## Screening of crystals of space group Pm-3m for bulk modulus

The search seeks, among 10 crystals of space group Pm-3m, one with a bulk modulus of 154.11 GPa to within 5.00 GPa, calculating each candidate in turn with PET-OMat-S in UPET.

The table lists the mean nearest-neighbour distance of each candidate as obtained in earlier calculations.

| candidate | mean nearest-neighbour distance (Å) |
|---|---|
| LaB6 | 1.8585 |
| Mg3PbSe4 | 2.8748 |
| Fe4N | 2.0477 |
| La4Bi3Sb | 3.3173 |
| Ca3SeC | 2.6799 |
| CoNi3H4 | 1.8551 |
| In4C3N | 2.3931 |
| MgZn3O4 | 2.1606 |
| Gd3SbC | 2.6725 |
| CdNi3C | 2.0875 |

Candidates are selected according to a trend among crystals of space group Pm-3m: earlier results show that a larger mean nearest-neighbour distance mostly goes with a lower bulk modulus. Calculation begins with Ca3SeC, whose bulk modulus is 49.14 GPa. Too low, so the search turns to a smaller mean nearest-neighbour distance, choosing CoNi3H4 (1.8551 Å), which gives 211.07 GPa. The last two results, joined by a straight line, point to a mean nearest-neighbour distance near 2.1452 Å. Among those left, MgZn3O4 at 2.1606 Å is closest, and it gives 157.28 GPa. This crystal is therefore the one sought, and the search ends.